# Picking one of the crystals of space group Imm2 that contain arsenic by its formation energy

Among 9 crystals of space group Imm2 that contain arsenic, I looked for one with a formation energy of −0.2865 eV/atom to within 0.0100 eV/atom. The calculations were done with MACE-MPA-0+D3(BJ) in MACE, one candidate at a time. We already have the volume per atom of each candidate from earlier calculations. I have listed them here:

| candidate | volume per atom (Å³) |
|---|---|
| AlGa2SbAs2 | 24.66 |
| GaIn4As5 | 27.56 |
| In5AsP4 | 26.43 |
| GaIn4SbAs4 | 28.63 |
| In5SbAs2P2 | 28.56 |
| Al2GaAsP2 | 21.01 |
| TaNbAs2 | 16.98 |
| Al3SbAs2 | 24.44 |
| Al2GaSbAs2 | 24.47 |

In earlier results for crystals of space group Imm2 that contain arsenic, the ones with a larger volume per atom were mostly also the ones with a higher formation energy, and that guided the order of the search. The first calculation, for TaNbAs2, gave −0.6440 eV/atom. Since the result is below the target, I moved to a larger volume per atom and took Al2GaSbAs2 (24.47 Å³), which gave −0.2841 eV/atom. Since that is close enough to −0.2865 eV/atom, this crystal is the one the search was meant to find, and the search ends after two runs.